Finding a given maximum zone-centre phonon frequency without LO shift among crystals of two elements

To find which of 13 crystals of two elements comes within 20 cm⁻¹ of a maximum zone-centre phonon frequency without LO shift of 184 cm⁻¹, I ran PET-OMAD-S in UPET 0.3.1 for one candidate at a time.

Below is the volume per atom of each candidate, taken from earlier calculations.

| candidate | structure | volume per atom (Å³) |
|---|---|---|
| HfGe | rock salt | 19.3 |
| Zr2Cd | I4/mmm | 21.3 |
| Mn2P | I4/mcm | 10.5 |
| MgAu | CsCl type | 17.2 |
| Cu3Se2 | P4mm | 16.1 |
| LiF | rock salt | 8.0 |
| GaSb | P4/mmm | 22.9 |
| PdO | P4_2/mmc | 12.3 |
| Ta2Nb | CdI2 type | 17.6 |
| TiIr3 | Cu3Au type | 14.1 |
| Mg2Ge | Pnma | 19.8 |
| ZrTe2 | CdI2 type | 28.6 |
| InP | rock salt | 20.4 |

Earlier results for crystals of two elements show that those with a larger volume per atom mostly have a lower maximum zone-centre phonon frequency without LO shift. I used this to choose the candidates.

For GaSb, the first candidate, the result is 112 cm⁻¹. The value is too low, so a smaller volume per atom is needed. Mg2Ge, at 19.8 Å³, gives 289 cm⁻¹. A linear estimate through the last two results puts the volume per atom at about 21.6 Å³. The nearest remaining crystal, Zr2Cd at 21.3 Å³, gives 167 cm⁻¹. That meets the target of 184 cm⁻¹, and the search stops after three runs.